# Biaxial strain in the (0001) plane needed to reach a target minimum direct gap in Mg3CdTeS3 (P3m1)

The task is to find the biaxial strain in the (0001) plane at which Mg3CdTeS3 (P3m1) has a minimum direct gap of 1.812 eV, to within 0.010 eV. The calculations use HSE06@PBE in GPAW. All structures were first relaxed with r2SCAN. Only then were the listed properties calculated, with a different method. Keep in mind that runs exist only for -1, 0, +1 and +2 %, so the answer must be one of these settings.

We begin at 0 %, where the calculation gives 1.745 eV.
The value is below the target. One run alone does not show the direction, so we try −1 % next and obtain 1.668 eV.
A straight line through the last two runs reaches the target at about +0.9 %. The nearest available setting is +1 %, which gives 1.812 eV.
That result is close enough to the target of 1.812 eV, and no further runs are needed.